We want to find the share of O replaced by S at which ZrHfN2O (Cm) attains a band gap of 1.193 eV, to within 0.020 eV. This is done with a series of calculations using PBEsol in CP2K. The structures used here were not relaxed with the same method but had been relaxed beforehand with r2SCAN. Runs can be made at 0, 33.3, 66.7 and 100 %, but not at values in between or beyond these.

Starting at 100 %, we obtain 0.925 eV. With the first setting at the end of the range giving a value that is too low, there is only one direction left in which to look. The search therefore continues with 66.7 %, which yields 1.205 eV. With this result inside the tolerance, the search stops, having taken two runs in total.